At which biaxial strain in the (0001) plane does the minimum optical phonon frequency of WN (WC type) reach 390.88 cm⁻¹, within 1.00 cm⁻¹? I answer this with PET-MAD-S 1.6 calculations in UPET. Calculations can be run at -1, 0, +1 and +2 %, but not at values in between or beyond these.

Starting at 0 %, I get 397.50 cm⁻¹.

Since the result is too high and one point does not show the direction, I add a run at +1 %. It yields 391.27 cm⁻¹. The value is within the tolerance, which completes the search in two runs.